## Selection of crystals that contain lead by maximum zone-centre phonon frequency without LO shift

Which of 12 crystals that contain lead has a maximum zone-centre phonon frequency without LO shift of 510 cm⁻¹, within 20 cm⁻¹? The maximum zone-centre phonon frequency without LO shift is calculated for one candidate at a time with PBEsol in GPAW. The table lists the bulk modulus of each candidate as obtained in earlier calculations.

```
candidate          structure  bulk modulus (GPa)
ZrPbSeO2              P4/mmm               110.9
Ni3Pb2O2                R-3m                60.1
CaPbO2                 P-6m2               101.8
SnPb3Te3Se            P4/mmm                48.0
MgPb2SeS2             I4/mmm                56.6
NaPb                  P4/mmm                28.3
SnPbC2                 P-4m2               117.0
Zn3PbSe2S2              Cmm2                47.6
ZnPb2Te2S              P-3m1                55.6
TlPbI3      cubic perovskite                18.2
RbPbI3      cubic perovskite                17.4
ZrPb2O6                P-3m1               153.8
```

For crystals that contain lead, earlier results indicate that the maximum zone-centre phonon frequency without LO shift mostly rises with the bulk modulus: a higher bulk modulus usually means a higher maximum zone-centre phonon frequency without LO shift. This informs the selection.

RbPbI3 is taken first and gives 78 cm⁻¹. Too low, so the search turns to a higher bulk modulus, choosing ZrPbSeO2 (110.9 GPa), which gives 395 cm⁻¹. From the last two results, a linear estimate gives a bulk modulus of about 144.8 GPa. The closest candidate left is ZrPb2O6 (153.8 GPa), which gives 514 cm⁻¹. This crystal meets the criterion, and the search concludes after three runs.